Which of 13 crystals that contain potassium has a volume per atom of 45.20 Å³, within 1.00 Å³? We calculate the volume per atom one candidate at a time with AM05 in SIESTA. For each candidate, the mean atomic mass is already available, as shown in the following table.

```
candidate          mean atomic mass (u)
KMgAs (P4/nmm)                    46.11
K8SeS3 (Pm-3m)                    40.66
KIO3 (P2_1/m)                     42.80
K4TiO4 (P-1)                      29.81
K2HI (P4/mmm)                     51.53
KBaI2Br (P4/mmm)                 102.03
KNaSeO4 (P-3m1)                   29.29
KCoO4 (I4_1/a)                    27.00
Rb2KNb3O9 (P3m1)                  42.18
K6SeC (R-3m)                      40.70
KS (P-62m)                        35.58
K2NaScF6 (P4/mmm)                 26.01
KI (rock salt)                    83.00
```

For crystals that contain potassium, earlier results indicate that the volume per atom is mostly larger where the mean atomic mass is higher, and the search made use of this.

Starting with K2HI, the calculated volume per atom is 38.67 Å³.

The value falls short of the target, so the next candidate has a higher mean atomic mass. This is KI, with 83.00 u, and it gives 45.31 Å³.

That places it within the tolerance, and the search concludes after two runs.